Calculations with PBE, run in the unnamed code, are used here to find which of 15 carbon-doped crystals has a substitution energy of 3.4 eV, within a tolerance of 0.1 eV, testing one candidate at a time.

The table below gives the change in volume per atom for each candidate, taken from earlier calculations.

```
candidate    crystal structure                                                               defect  change in volume (%)
AlW2N                 P6_3/mmc                                            C-doped, cell of 32 atoms                   0.2
YSc3AlN5                   R3m                                            C-doped, cell of 30 atoms                   0.7
Y2ScInN4                 I-4m2                                            C-doped, cell of 32 atoms                   0.7
FeNiB2                  Pmn2_1                                            C-doped, cell of 32 atoms                   0.3
Si5Ge4Sn                  Imm2                                            C-doped, cell of 50 atoms                  -2.4
Hf3ZnN                    Cmcm                                            C-doped, cell of 30 atoms                   0.6
WMoN2                 P6_3/mmc                                            C-doped, cell of 32 atoms                   0.2
Si2N2O                  Cmc2_1                                            C-doped, cell of 40 atoms                   1.1
Sc3InB                   Pm-3m                                            C-doped, cell of 35 atoms                  -1.3
NbN                    WC type  C-doped, −0.5% biaxial strain in the (0001) plane, cell of 54 atoms                   0.0
BaCa3Zn2N4                Amm2                                            C-doped, cell of 30 atoms                   0.3
Ge3N4                    Fd-3m                                            C-doped, cell of 28 atoms                   1.0
Mo3B2                   P4/mbm                                            C-doped, cell of 30 atoms                  -0.4
HfTi2N3                   P2/m                                            C-doped, cell of 24 atoms                   0.6
Al2Ga2AsPN2                 P2                                            C-doped, cell of 32 atoms                  -3.3
```

Earlier results for carbon-doped crystals show that those with a larger change in volume per atom mostly have a higher substitution energy as well. This trend guides the choice among the candidates. The calculation for C-doped BaCa3Zn2N4, the first candidate, gives 2.7 eV. Too low, so we move to a larger change in volume per atom. The choice is C-doped Ge3N4, whose change in volume per atom is 1.0 %, and its result is 2.9 eV. Since the value falls short, the search moves to C-doped Si2N2O, whose change in volume per atom of 1.1 % is larger. It gives 3.5 eV. This result is within the tolerance, and so this crystal is the answer to the search.